The search concerns CoSi2 (fluorite) and asks which shear strain between [110] and [001] brings its minimum optical phonon frequency to 311 cm⁻¹, within 1 cm⁻¹. The answer is obtained from PET-OMat-S calculations in UPET 0.3.1. Calculations are available only at 0, +2.25, +4.5 and +6.75 %.

The search begins at 0 %, where the result is 320 cm⁻¹. A value that is too high at the very edge of the range leaves only one direction open. Accordingly, +4.5 % is tried next, with a result of 307 cm⁻¹. The last two results, joined by a straight line, point to about +3.1 %. The nearest available setting is used, at +2.25 %, and gives 311 cm⁻¹. With this result inside the tolerance, the search is complete after three runs.